### Finding the biaxial strain in the (001) plane for a target density in GeSb (rock salt)

The goal is a density of 6.565 g/cm³ for GeSb (rock salt), within 0.020 g/cm³. The setting varied is the biaxial strain in the (001) plane. Calculations use PET-OMAD-S in UPET 0.3.1. Runs are possible only at the following settings: 0, +1, +2 and +3 %.

The starting setting is 0 %. The calculated value there is 6.864 g/cm³.

The value so far is too high. Since stretching a crystal usually lowers its density, the next setting is taken from the side this points to. That setting is +2 %. It gives 6.659 g/cm³.

A linear estimate from the last two runs puts the target near +2.9 %. The closest setting that can be used is +3 %. It gives 6.551 g/cm³.

The result is close enough to the target. The search finishes after three runs.